### Identifying a crystal with a specified band gap among crystals that contain magnesium

Which of 11 crystals that contain magnesium has a band gap of 0.70 eV, within 0.10 eV? Candidates are calculated one at a time with PBE in ABINIT 10.8.3.

From earlier calculations, the mean nearest-neighbour distance of each candidate is known. The values are given in the following table.

| candidate | mean nearest-neighbour distance (Å) |
|---|---|
| MgSnN2 (P3m1) | 2.0662 |
| Mg3CdSe4 (P-43m) | 2.6075 |
| Mg3CdAg4 (Im-3m) | 2.8990 |
| MgPt (WC type) | 2.7322 |
| Mg2TaAlO6 (Fm-3m) | 2.0328 |
| Mg2SeS (P3m1) | 2.4999 |
| MgTl2C2 (P-3m1) | 2.3939 |
| BaNa2MgPNO8 (P3) | 1.7332 |
| MgPbO3 (R3c) | 2.0979 |
| Mg2C2S3O3 (C2) | 1.5562 |
| MgCdGe2O4 (Pm) | 1.9488 |

For crystals that contain magnesium, earlier results indicate that the band gap is mostly smaller when the mean nearest-neighbour distance is larger. This rule guided the next choice. The first candidate is MgPt, with a band gap of 0.00 eV. Since the value is too low, the next candidate should have a smaller mean nearest-neighbour distance. Mg2SeS (2.4999 Å) is chosen and gives 2.74 eV. A straight line through the last two results puts the target at a mean nearest-neighbour distance of about 2.6729 Å. Of the candidates left, Mg3CdSe4 comes nearest, with 2.6075 Å, and it gives 1.93 eV. Based on the results and the rule used to guide the search, the crystal sought should have a mean nearest-neighbour distance between 2.6075 Å and 2.7322 Å. None of the remaining candidates falls within these limits, so the search was stopped. The nearest value came from MgPt (0.00 eV).